# CF4 (C2/c): lattice parameter b against pressure

We look for the pressure that brings the lattice parameter b of CF4 (C2/c) to 3.82 Å. A deviation of 0.02 Å is allowed. The method is rVV10, in the unnamed plane-wave code. The available settings are 0, 2, 4, 6 and 8 GPa, and no others.

First run: 0 GPa. Result: 4.21 Å. So far the value is too high. Since pressure usually shortens the lattice parameters, we move to 2 GPa. The result is 3.99 Å. A straight line through the last two runs reaches the target at about 3.5 GPa. The nearest available setting is 4 GPa. It gives 3.89 Å. From the last two runs, a straight line puts the target at about 5.4 GPa. The nearest setting is 6 GPa. There we get 3.82 Å. The result is close enough to 3.82 Å. The search ends after four runs.